To identify which of 14 crystals of space group I4mm had an effective electron mass of 0.43 mₑ within 0.01 mₑ, the candidates were calculated individually with r2SCAN in the unnamed code. The table below gives the band gap of every candidate, as known from previous calculations.

| candidate | band gap (eV) |
|---|---|
| Ca4BiAsO | 1.454 |
| Th4Se3SO4 | 1.306 |
| Ca4BiPO | 1.439 |
| Mg2ZrTiO6 | 3.506 |
| Y2Bi3SbBr2O8 | 1.520 |
| Y4Cu4Se3SO4 | 1.815 |
| BaMg3Nb2Al2O12 | 1.325 |
| YSc2In3N6 | 0.999 |
| Ac4BrCl3O4 | 4.864 |
| HfTiGe2O6 | 1.869 |
| BaSr2CaSb2O | 1.268 |
| Cs2SnI5Br | 0.555 |
| Ca4BiSbO | 1.264 |
| Cs2PtClF5 | 2.873 |

Earlier results for crystals of space group I4mm showed that those with a larger band gap mostly had a larger effective electron mass, and this guided the choice of candidates.

The search began with YSc2In3N6, which gave an effective electron mass of 0.35 mₑ. To raise the result, a candidate with a larger band gap was selected, namely Ca4BiSbO (1.264 eV). It gave 0.24 mₑ. The value for Ca4BiSbO departed from the target rather than approaching it, indicating that factors other than the band gap were involved. Being too low, the result led to the choice of Y4Cu4Se3SO4, a crystal with a larger band gap of 1.815 eV, which yielded 0.30 mₑ. A linear estimate based on the last two results gave a band gap of about 3.009 eV. The candidate Cs2PtClF5, with 2.873 eV, was closest and resulted in 1.79 mₑ. By a linear estimate from the two latest results, the target corresponds to a band gap of about 1.907 eV. The closest remaining candidate, HfTiGe2O6 at 1.869 eV, yielded 0.43 mₑ. The crystal was therefore the one sought, and the search concluded.